## Finding the right biaxial strain in the (0001) plane for a chosen band gap in MoSeS (P3m1)

The question here is which biaxial strain in the (0001) plane brings the band gap of MoSeS (P3m1) to 0.32 eV, within 0.02 eV. We answer it with PBE+D3(BJ) calculations in VASP. The possible settings are -0.75, 0, +0.75 and +1.5 %. Runs at other values are not an option.

To begin with, a run at +0.75 % gives 0.47 eV. The value is above the target, and it is not yet clear which way the setting should change. At 0 % the result is 0.61 eV.

On a straight line through the last two points, the target sits at about +1.55 %. The closest setting available is +1.5 %, with a result of 0.33 eV. With this result inside the tolerance, the search is complete after three runs.

The table below lists every run described above, in the order in which they were made.

| strain (%) | band gap (eV) |
|---|---|
| 0.75 | 0.47 |
| 0 | 0.61 |
| 1.5 | 0.33 |